### Search over pressure for a target mean nearest-neighbour distance in HfAl (Cmcm)

We asked at which pressure the mean nearest-neighbour distance of HfAl (Cmcm) reaches 2.66 Å, to within 0.01 Å, and answered this with r2SCAN calculations in GPAW. Runs could be performed only at 0, 5, 10, 15 and 20 GPa.

The search begins at 20 GPa, with a result of 2.63 Å. At this point the value is too low. It is known that pressure usually brings the atoms closer together. Following this, we chose 15 GPa, which gives 2.66 Å. This is within the tolerance, so the search is complete.